### Mg2SiO4 (Pnma): finding the pressure that gives the wanted mean nearest-neighbour distance

Our target is a mean nearest-neighbour distance of 1.770 Å for Mg2SiO4 (Pnma), within 0.001 Å. We vary the pressure and calculate each setting with PET-OMat-S in UPET 0.3.1. We restrict the search to 0, 1.5, 3, 4.5 and 6 GPa, since the setup allows runs at these settings only.

Our first run uses 0 GPa and returns 1.773 Å. The current value is too high, and pressure usually brings the atoms closer together. The next run therefore uses 1.5 GPa and returns 1.769 Å. The result matches 1.770 Å within the tolerance, and the search stops after two runs.